The task is to find the biaxial strain in the (100) plane at which the mean nearest-neighbour distance of TiVO4 (Cmmm) reaches 1.930 Å, within 0.001 Å. This is determined by calculations with PBEsol in VASP 6.6.1. Runs are limited to -0.8, 0, +0.8 and +1.6 %.

The first run, at 0 %, gives 1.920 Å.

The current result is too low. Since stretching a crystal usually moves its atoms apart, the next run uses +0.8 %, on the side this indicates. It gives 1.928 Å.

The change was in the right direction but too small. A run further on, at +1.6 %, yields 1.933 Å.

The search ends without a match. Between the adjacent settings +0.8 % and +1.6 % the result crosses the target of 1.930 Å, yet both results lie outside the tolerance. Best result: 1.928 Å, at +0.8 %. Estimated setting for 1.930 Å by linear interpolation: about +1.12 %.